We seek, among 8 crystals that contain zinc, a crystal whose band gap equals 2.7 eV to within 0.1 eV. Each candidate is computed in turn with TM in VASP. The structures used here come from relaxations with HSE06.

For every candidate, mean atomic mass is known in advance:

```json
[
  {"candidate": "ZnSe (zinc blende)", "mean atomic mass (u)": 72.18},
  {"candidate": "Mg2ZnSe2S (Cmc2_1)", "mean atomic mass (u)": 50.67},
  {"candidate": "Mg2ZnCdSe4 (I-42m)", "mean atomic mass (u)": 67.79},
  {"candidate": "ZnS (zinc blende)", "mean atomic mass (u)": 48.72},
  {"candidate": "ZnSiO3 (R-3)", "mean atomic mass (u)": 28.29},
  {"candidate": "ZnBeTe2 (I-42d)", "mean atomic mass (u)": 82.40},
  {"candidate": "Zn2SeS (P-4m2)", "mean atomic mass (u)": 60.45},
  {"candidate": "ZnAlSbTe (R3m)", "mean atomic mass (u)": 85.43}
]
```

Guided by earlier results for crystals that contain zinc, in which a higher mean atomic mass mostly accompanies a smaller band gap, the search picks candidates accordingly.

Starting with ZnBeTe2 yields 2.0 eV. Next is Mg2ZnCdSe4, whose mean atomic mass of 67.79 u is lower. Its result is 1.9 eV. With Mg2ZnCdSe4, the rule of thumb based on mean atomic mass fails, and the result moves away from the target. The search continues. A lower mean atomic mass is needed, and Mg2ZnSe2S (50.67 u) is calculated next, returning 2.7 eV. With this, the crystal sought is found after three runs.